### Searching among films that contain cadmium for a prescribed ionisation energy

This search targets an ionisation energy of 5.471 eV, within 0.020 eV, among 9 films that contain cadmium. Each candidate is calculated separately with PBE+D3 in SIESTA 5.4.2.

The table lists the mean nearest-neighbour distance for every candidate, taken from previous calculations.

```
candidate,crystal structure,film,mean nearest-neighbour distance (Å)
Cd4SeS3(010),Cm,4.2 Å,2.5054
CdHgSeS(11-20),R3m,8.5 Å,2.5524
ZnCdTeSe(11-20),R3m,8.6 Å,2.5600
CdHgTeS(11-20),R3m,6.6 Å,2.6121
CdSO4(100),Pmn2_1,13.2 Å,1.6369
Cd2PI(11-20),R3m,4.3 Å,2.5843
CdO(110),zinc blende,14.6 Å,2.1905
MgZn3CdSe5(11-20),R3m,6.1 Å,2.4832
CdS(110),zinc blende,10.3 Å,2.5170
```

Prior data on films that contain cadmium link a larger mean nearest-neighbour distance with a lower ionisation energy in most cases. This relation directs the search.

We start with CdSO4(100), which gives 7.377 eV.

The value is too high. Next comes CdHgTeS(11-20), with a larger mean nearest-neighbour distance of 2.6121 Å, giving 5.361 eV.

Linear estimation gives a mean nearest-neighbour distance of about 2.5589 Å for the target. Among the candidates left, ZnCdTeSe(11-20) lies nearest at 2.5600 Å, and its result is 5.544 eV.

The result exceeds the target. We turn to Cd2PI(11-20), whose mean nearest-neighbour distance is larger at 2.5843 Å, and obtain 5.470 eV.

This is the crystal sought, and the search ends after four runs.